## Finding the biaxial strain in the (0001) plane that gives AlGaAsP (P3m1) a target maximum zone-centre phonon frequency without LO shift

We looked for the biaxial strain in the (0001) plane that brings the maximum zone-centre phonon frequency without LO shift of AlGaAsP (P3m1) to 424.17 cm⁻¹ (tolerance 0.50 cm⁻¹), calculating with PBEsol in VASP. The settings open to us are limited to -1, -0.5, 0, +0.5 and +1 %.

We started at 0 %, which gives 426.58 cm⁻¹.

That is too high, and one run does not show which way to go, so we tried +0.5 % next, which gives 424.24 cm⁻¹. So +0.5 % is the answer, with 424.24 cm⁻¹, found in two runs.